This search looks for a crystal with an elastic constant C12 of 62.69 GPa, within 4.00 GPa, among 10 crystals of the CsCl type. Each candidate in turn gets a rev-vdW-DF2 calculation in CP2K 2026.2.

From earlier calculations, the volume per atom of every candidate is already known:

| candidate | volume per atom (Å³) |
|---|---|
| HfOs | 16.9 |
| LuZn | 20.8 |
| OsSi | 12.9 |
| ScCd | 21.8 |
| LaZn | 26.6 |
| RuSi | 12.7 |
| ScZn | 18.5 |
| ScCu | 16.9 |
| YZn | 22.5 |
| TiOs | 14.6 |

Earlier results for crystals of the CsCl type show that those with a larger volume per atom mostly have a lower elastic constant C12. This guides the choice of the next candidate.

A calculation on OsSi opens the search and returns 145.38 GPa. To bring the result down toward the target, we choose a larger volume per atom: ScCd with 21.8 Å³, giving 61.95 GPa. With this result, the crystal matches the target, and the search finishes.